Among 11 crystals that contain vanadium, one with a formation energy of -0.807 eV/atom, within 0.090 eV/atom, was sought. Each candidate was calculated in turn with PBEsol in VASP 6.6.1.

Values of the volume per atom were available from earlier calculations for all candidates. They are collected in the table below.

| candidate | structure | volume per atom (Å³) |
|---|---|---|
| TaNbV2O8 | Imm2 | 10.819 |
| Ca2VGeO6 | P4/mmm | 10.601 |
| Hf2TiV2N5 | Immm | 9.902 |
| TiVO4 | P2_1 | 10.967 |
| LiVNCl | P-6m2 | 11.709 |
| TaVSiC | R3m | 12.621 |
| V3WP4 | P-3m1 | 13.253 |
| V2N | P-31m | 10.188 |
| TiVCu3Pb3 | P4mm | 17.956 |
| Zr5VN6 | C2/m | 11.387 |
| Nb3V2N5 | I4/mmm | 9.790 |

For crystals that contain vanadium, earlier results indicated that the formation energy is mostly higher where the volume per atom is larger. This was used to pick candidates.

The search started from Ca2VGeO6, which gave -2.579 eV/atom. The value fell short of the target, so the search moved to a larger volume per atom, taking V3WP4 (13.253 Å³). It gave -0.806 eV/atom. The search ended here, since this crystal was the one being looked for.